**Finding the biaxial strain in the (100) plane that gives Ti2Mo2CN (Imm2) a chosen volume per atom**

The question is at which biaxial strain in the (100) plane the volume per atom of Ti2Mo2CN (Imm2) reaches 12.08 Å³, within 0.03 Å³. Calculations with PBEsol in VASP answer it. The calculations cover only the settings -1.6, -0.8, 0, +0.8 and +1.6 %.

At +0.8 %, the first run gives 12.38 Å³. The next run uses 0 % and gives 12.24 Å³. This choice follows from the last result, which was too high, and from the fact that stretching a crystal usually gives it more volume. A straight line through the last two points crosses the target at about -0.91 %. The run at -0.8 %, the nearest setting, gives 12.10 Å³. This is within the tolerance. The search ends here.

The table that follows summarises the runs. Their order is the order of calculation.

```json
[
  {"strain (%)": 0.8, "volume per atom (Å³)": 12.38},
  {"strain (%)": 0, "volume per atom (Å³)": 12.24},
  {"strain (%)": -0.8, "volume per atom (Å³)": 12.10}
]
```